Strain normal to the plane of Al2O3 (R-3c) as a function of biaxial strain in the (0001) plane

The runs below seek the biaxial strain in the (0001) plane at which Al2O3 (R-3c) has a strain normal to the plane of 0.65 %, within 0.10 %. All of them were carried out with rigid-ion Morse in LAMMPS. Runs can be carried out at -2, -1, +1 and +2 % and at no other settings.

The initial run is made at +2 % and gives -1.18 %. The result up to here was too low. Given that a crystal that is stretched in a plane usually gets thinner across it, the appropriate next setting was +1 %, and it gave -0.59 %. A straight line through the last two runs reaches the target at about -1.1 %. The nearest available setting is -1 %, and the run there gives 0.60 %. This meets the target of 0.65 % within the tolerance, and the search stopped after three runs in total.